The task is to find which of 9 crystals of space group P-4m2 has an elastic constant C12 of 32 GPa, within 2 GPa. The elastic constant C12 is calculated with SevenNet-0 in SevenNet 0.13.0, one candidate at a time. Earlier calculations give the volume per atom of every candidate. These values are collected in the following table.

```
candidate,volume per atom (Å³)
Al2RuMo5,15.27
GaBP2,15.67
CuSbTe2,33.07
KMnCuN2,14.52
TiAl2Co2Ni,15.14
Mg2SeS,25.02
In6AsP5,26.87
Mn2NiCuSb2,18.16
La2Ti3AuSi4,19.79
```

The choice is guided by what earlier results show for crystals of space group P-4m2: a larger volume per atom usually comes with a lower elastic constant C12.

The search starts with Mn2NiCuSb2. Its elastic constant C12 is 72 GPa.

Since the value is too high, the next candidate is In6AsP5, with a larger volume per atom of 26.87 Å³. Its result is 33 GPa.

The result meets the target of 32 GPa within the tolerance, and this crystal is the one sought.